### Selecting a crystal by Young's modulus among crystals that contain tantalum

This search looks among 9 crystals that contain tantalum for a Young's modulus of 92.99 GPa, within 10.00 GPa, calculating one candidate at a time with PET-OMat-S in UPET. For the candidates, earlier calculations provide the formation energy listed here.

```json
[
  {"candidate": "ScTaPd6", "structure": "P4/mmm", "formation energy (eV/atom)": -0.683},
  {"candidate": "Hf2Ta3", "structure": "C2/m", "formation energy (eV/atom)": 0.106},
  {"candidate": "Ti3Ta3C4N2", "structure": "P4mm", "formation energy (eV/atom)": -1.018},
  {"candidate": "Ta4VC5", "structure": "R-3m", "formation energy (eV/atom)": -0.591},
  {"candidate": "Ta3Nb3W2", "structure": "Pmmm", "formation energy (eV/atom)": -0.006},
  {"candidate": "TaAlCoPt", "structure": "P4mm", "formation energy (eV/atom)": -0.631},
  {"candidate": "TaFeN2", "structure": "P-6m2", "formation energy (eV/atom)": -0.491},
  {"candidate": "Ta3Nb3C2N4", "structure": "C2", "formation energy (eV/atom)": -0.845},
  {"candidate": "TaW4Mo3", "structure": "Cmmm", "formation energy (eV/atom)": -0.035}
]
```

In earlier results for crystals that contain tantalum, crystals with a higher formation energy mostly show a lower Young's modulus, and the candidates are chosen accordingly. The search begins with Ta3Nb3C2N4, which gives 397.97 GPa. Too high. Next comes Ta3Nb3W2, whose formation energy is higher at -0.006 eV/atom, and it gives 91.89 GPa. The search is complete, since this crystal's result is within the tolerance.